Searching point defects in crystals that contain nitrogen for a target substitution energy

Which of 11 point defects in crystals that contain nitrogen has a substitution energy of 4.118 eV, to within 0.300 eV? We calculate the substitution energy one candidate at a time with SevenNet-0 in SevenNet.

The change in volume per atom of each candidate is known from previous calculations and is given in the table.

| candidate | crystal structure | defect | change in volume (%) |
|---|---|---|---|
| Y2Sc3N5 | Immm | O-doped, cell of 30 atoms | -0.3 |
| Si2GeN4 | P2_1/m | Sb-doped, cell of 28 atoms | 2.9 |
| AlN | wurtzite | P-doped, cell of 36 atoms | 4.1 |
| Si5GeN8 | R-3m | In-doped, cell of 56 atoms | 2.9 |
| FeN | zinc blende | Co-doped, cell of 32 atoms | 0.0 |
| TaWN2 | Pmm2 | Ti-doped, cell of 32 atoms | -0.8 |
| ScAlIn2N4 | P2/m | Cd-doped, −1% biaxial strain in the (001) plane, cell of 32 atoms | 0.2 |
| Ti6C5N | C2/m | O-doped, cell of 36 atoms | -0.3 |
| Sc2InN3 | I4/mmm | C-doped, cell of 30 atoms | 1.1 |
| AlGa2PN2 | P3m1 | C-doped, cell of 36 atoms | 0.1 |
| Ge3N4 | I-43d | Sb-doped, cell of 28 atoms | 2.7 |

Among point defects in crystals that contain nitrogen, a larger change in volume per atom has in earlier results mostly gone with a higher substitution energy, and we use this to pick the next candidate. The search begins with C-doped AlGa2PN2. Its calculated substitution energy is 1.268 eV. This is too low, so we go to a crystal with a larger change in volume per atom: C-doped Sc2InN3, whose change in volume per atom is 1.1 %. It gives 2.286 eV. Since the value is too low, we move to Sb-doped Si2GeN4, which has a larger change in volume per atom (2.9 %). The result is 2.690 eV. That falls short. A crystal with a larger change in volume per atom is next, namely P-doped AlN at 4.1 %, giving 4.184 eV. This crystal meets the target of 4.118 eV, so the search stops after four runs.